Which of the crystals of four elements comes closest to the wanted effective hole mass

We want to find, among 13 crystals of four elements, one whose effective hole mass is 0.94 mₑ to within 0.03 mₑ. Each candidate is calculated in turn with PBE+U in VASP. Structure relaxation was done separately with PBEsol before the calculations shown here.

The table below collects the minimum direct gap for every candidate, taken from earlier calculations.

\begin{tabular}{lrr}
\hline
candidate & structure & minimum direct gap (eV) \\
\hline
CdSiH2O4 & Pm & 2.696 \\
TiCdH2O4 & Pm & 3.067 \\
NaMgHBr2 & Pmmm & 3.995 \\
ZnPbSeS & P3m1 & 1.477 \\
KScHf2O6 & I-42m & 3.272 \\
Sr3Ti2SnO9 & Cmmm & 3.113 \\
Zr2HfTiO8 & Pm & 3.802 \\
MgCuHBr2 & P2/m & 2.971 \\
KYTi2O6 & I-42m & 2.655 \\
CdPbSeS & P3m1 & 1.571 \\
Ba3Ti2SnO9 & Cmmm & 2.917 \\
NaScZn4N4 & P2/m & 1.392 \\
ZnBe3Se2S2 & R3m & 2.914 \\
\hline
\end{tabular}

Since earlier results for crystals of four elements show that those with a larger minimum direct gap mostly have a larger effective hole mass, we let the minimum direct gap guide which candidate comes next. A first calculation for ZnBe3Se2S2 gives an effective hole mass of 0.45 mₑ. Because the result is too low, we choose Zr2HfTiO8 next, whose minimum direct gap of 3.802 eV is larger. Its value is 2.83 mₑ. Fitting a straight line through the two most recent results gives a minimum direct gap of about 3.097 eV, and the nearest remaining candidate, Sr3Ti2SnO9 at 3.113 eV, yields 1.18 mₑ. The linear estimate from the last two results is a minimum direct gap of about 3.013 eV, so we take MgCuHBr2, whose minimum direct gap of 2.971 eV is nearest among those left. It gives 0.92 mₑ. This is the crystal we were looking for, so the search ends here, after four runs.